Which of 14 crystals that contain vanadium has a formation energy of −1.96 eV/atom, within 0.10 eV/atom? The formation energy is calculated with PBE in GPAW, one candidate at a time. For every candidate the mean atomic mass is known in advance. It is given in the table below.

```
candidate,structure,mean atomic mass (u)
Ti3V3GaGe,R3,55
TaV2BiO10,Pm,47
Ta2Nb2VC5,Imm2,66
V2GaAg4Si,R-3m,79
V2ZnSe4,spinel,69
VAl3O6,R3,23
HfTi2VO8,Pmmm,38
VAsO4,Cmcm,32
NbVO4,I4_1md,35
TaNbV2O8,Pmmm,42
VWN2,Pmm2,66
VAl3,I4/mmm,33
VFe2Sn,Ama2,70
HfVS4,Pc,60
```

For crystals that contain vanadium, earlier results suggest that mean atomic mass and formation energy rise together: a higher mean atomic mass usually means a higher formation energy. This is how the candidates are chosen.

1. For V2GaAg4Si, the first candidate, the result is 0.33 eV/atom.
2. The result is too high. We move to a crystal with a lower mean atomic mass, HfTi2VO8 (38 u), which gives −2.87 eV/atom.
3. A straight line through the last two results puts the target at a mean atomic mass of about 50 u. Of the crystals left, TaV2BiO10 comes nearest, at 47 u, and gives −1.92 eV/atom.

Since this lies within the tolerance, the search ends with this crystal.